Goal: find the biaxial strain in the (001) plane at which the volume per atom of BaNaZrBiO6 (F-43m) reaches 14.087 Å³, within 0.050 Å³. Calculations with PET-MAD-S 1.6+D3(BJ) in UPET 0.3.1. Runs are possible only at -2.4, -1.2, 0, +1.2 and +2.4 %.

At 0 % the result is 14.366 Å³.

Current result: too high. Because stretching a crystal usually gives it more volume, −2.4 % is the setting to try next. The run gives 13.842 Å³.

Straight-line estimate: −1.3 %. Next run at −1.2 %, the nearest available, returns 14.097 Å³.

This result is close enough to 14.087 Å³, and the search ends.